## Search for a target effective electron mass among crystals with the cubic perovskite structure

Calculations with r2SCAN in GPAW 26.7.0 are used to find which of 10 crystals with the cubic perovskite structure has an effective electron mass of 0.278 mₑ to within 0.010 mₑ, treating one candidate at a time. The band gap of each candidate is known from earlier calculations and is listed below.

| candidate | band gap (eV) |
|---|---|
| KPbBr3 | 1.97 |
| MnTlF3 | 2.48 |
| TlPbI3 | 1.58 |
| RbPbBr3 | 1.98 |
| HfPbO3 | 2.90 |
| RbPbCl3 | 2.38 |
| RbMgF3 | 8.30 |
| KBaF3 | 5.31 |
| CsPbBr3 | 1.99 |
| CsCaH3 | 3.65 |

Earlier results show a trend for crystals with the cubic perovskite structure: those with a larger band gap mostly have a larger effective electron mass. Candidates are chosen with this in mind. The first calculation concerns MnTlF3. Its effective electron mass comes out at 0.483 mₑ. This is above the target, so a crystal with a smaller band gap is taken next. The choice is TlPbI3, whose band gap is 1.58 eV, and it gives 0.169 mₑ. A straight line through the last two results puts the target at a band gap of about 1.89 eV. Of the remaining candidates, KPbBr3 comes closest (1.97 eV), and it gives 0.220 mₑ. To bring the result up, a candidate with a larger band gap is needed. The next calculation is for RbPbCl3, with a band gap of 2.38 eV, and gives 0.278 mₑ. After four runs, RbPbCl3 is found to meet the target, with 0.278 mₑ.